We require a crystal, from 9 crystals of space group I4/mmm that contain tin, whose elastic constant C13 is 49.0 GPa (tolerance 3.0 GPa). Each candidate is calculated in turn with UPET at the PET-OMAD-S level. Earlier calculations give the following values of formation energy for the candidates.

| candidate | formation energy (eV/atom) |
|---|---|
| In2AgSn2 | 0.0025 |
| Cd2SnSe3 | -0.4600 |
| LaScSn | -0.6534 |
| SnPb4Se5 | -0.5110 |
| AuPdSn | -0.3203 |
| SnPb4Te5 | -0.3551 |
| CuAuSn | -0.1247 |
| In2AuSn2 | -0.0517 |
| In2CuSn2 | 0.0462 |

In crystals of space group I4/mmm that contain tin, earlier calculations show the elastic constant C13 tending to be higher when the formation energy is higher. Candidates are chosen with this in mind.

Starting with In2AgSn2, the elastic constant C13 comes out at 45.5 GPa. Next comes In2CuSn2, chosen for its higher formation energy of 0.0462 eV/atom because the last result was too low, and it yields 46.2 GPa. The result lies within tolerance of the target of 49.0 GPa, so the search closes with this crystal.